# Tuning the minimum direct gap of MoTeSe (single layer) by strain along a shortest lattice vector under uniaxial stress

For MoTeSe (single layer), the strain along a shortest lattice vector under uniaxial stress is sought at which the minimum direct gap equals 1.293 eV to within 0.010 eV. The runs use LAK in VASP 6.6.1. The crystal structures had been relaxed beforehand with PBE. Calculations can be done at -3, -1.5, 0, +1.5 and +3 % and at no other setting.

The first run, at -3 %, gives 1.532 eV. A value that is too high at the outermost setting leaves a single direction open. The search therefore continues with 0 % and obtains 1.419 eV. A straight line through the last two runs reaches the target at about +3.3 %. The nearest setting available is +3 %, which gives 1.297 eV. This agrees with 1.293 eV to within the tolerance, and the search is complete.

For reference, the runs are listed below in the sequence in which they were performed.

```
strain (%)  minimum direct gap (eV)
-3                            1.532
0                             1.419
3                             1.297
```